Which biaxial strain in the (001) plane brings the volume per atom of B2SbAs (P-4m2) to 15.809 Å³, within 0.050 Å³? Calculations with PBE in GPAW 26.7.0 can answer this. Runs are possible at -2, -1, 0, +1 and +2 % and at no other settings.

At 0 %, the calculation gives 16.036 Å³. Because stretching a crystal usually gives it more volume, and the current value is too high, the appropriate next step is -1 %. The run there gives 15.801 Å³.

That is close enough to the target of 15.809 Å³, and the search concludes after two runs. If one interpolates between the runs, a value of exactly 15.809 Å³ corresponds to about -0.97 %.